Calculations with PBE in VASP are made one candidate at a time to find which of 12 crystals of three elements has a volume per atom of 16.34 Å³, within 0.50 Å³.

Each candidate is listed below with its mean atomic mass, which is already known.

| candidate | mean atomic mass (u) |
|---|---|
| Al2GaH9 (P-3m1) | 11.06 |
| Si3SnO8 (Imm2) | 27.58 |
| Sr4Co5As5 (Cmcm) | 72.84 |
| ZnTl2Cl4 (P2_1) | 87.99 |
| Mn2In3Pb2 (Pnma) | 124.11 |
| LaCoP4 (Pbam) | 53.62 |
| Sc6Ni16Ge7 (Fm-3m) | 59.21 |
| NdMn2P2 (C2) | 63.21 |
| PrMn4Al8 (I4/mmm) | 44.35 |
| Mg4SnN4 (P-43m) | 30.22 |
| AuAsO4 (C2/c) | 55.98 |
| Zn2SnO3 (Cmc2_1) | 49.58 |

Earlier results for crystals of three elements show that a higher mean atomic mass mostly comes with a larger volume per atom. This trend guides the choice of candidates.

The first candidate is Si3SnO8, with a calculated volume per atom of 9.19 Å³. The value lies below the target, so Sc6Ni16Ge7, whose mean atomic mass is higher at 59.21 u, is calculated next. It gives 13.57 Å³. Drawing a straight line through the two latest results gives a mean atomic mass of roughly 79.21 u. Among the candidates left, Sr4Co5As5 (72.84 u) is closest and gives 20.33 Å³. Linear estimation from the last two results places the target near a mean atomic mass of 64.80 u. The closest remaining candidate is NdMn2P2, at 63.21 u, which gives 16.61 Å³. The target of 16.34 Å³ is met by NdMn2P2, at 16.61 Å³. The search took four runs.